Calculations with GFN1-xTB in tblite are used to find the biaxial strain in the (001) plane at which the mean nearest-neighbour distance of ZnGa4CdO8 (C2/m) equals 1.9445 Å within 0.0003 Å. Only the settings -1, -0.5, 0, +0.5 and +1 % are available for calculation, and no values in between can be run.

The first run, at -1 %, gives 1.9382 Å. It is known that stretching a crystal usually moves its atoms apart. Because the current value is too low, the next run used 0 % and obtained 1.9434 Å. Still short of the target in the right direction, the search continues at +0.5 %. It gives 1.9451 Å. The search ends without a match. The target of 1.9445 Å lies between the results for 0 % and +0.5 %, which are adjacent settings, yet both miss the tolerance. Of the two, +0.5 % comes closest with 1.9451 Å. Linear interpolation puts the target near +0.32 %.